This section determines the pressure at which the volume per atom of LuAuGe (P6_3mc) reaches 18.23 Å³, within 0.10 Å³. The answer is obtained from MACE-MPA-0 calculations in MACE. The available runs are restricted to the settings 0, 4, 8 and 12 GPa.

At 4 GPa, the first run yields 19.35 Å³. As the current value is too high and pressure lowers the volume per atom, the search moves to 12 GPa. The result there is 18.17 Å³. This meets the target within the tolerance, and the search is concluded.